Which strain along [001] under uniaxial stress gives InPt2P (Pmn2_1) a volume per atom of 16.88 Å³, allowing 0.01 Å³? The answer comes from calculations with PBEsol, run in VASP 6.6.1. Runs can only be done at -2, -1, 0, +1 and +2 %. Nothing in between is available.

At 0 %, the first calculation yields 16.82 Å³. The value so far is too low. Since stretching a crystal usually gives it more volume, the next run moves to +1 %, which gives 16.85 Å³. Joining the last two results by a straight line gives about +2.0 % for the target. At +2 %, the nearest setting, the result is 16.88 Å³. This meets the tolerance, which ends the search after three runs.